The minimum direct gap of Si2Ge (I-4m2) as a function of biaxial strain in the (001) plane

The goal is a minimum direct gap of 0.49 eV for Si2Ge (I-4m2), within 0.01 eV. We vary the biaxial strain in the (001) plane and calculate with LDA in VASP. Calculations are available only at -1, -0.5, 0, +0.5 and +1 %.

Run one uses −0.5 % and gives 0.51 eV.

The result is too high. To find the direction, we run at 0 % and obtain 0.49 eV.

This is within the tolerance of the target, so the search stops.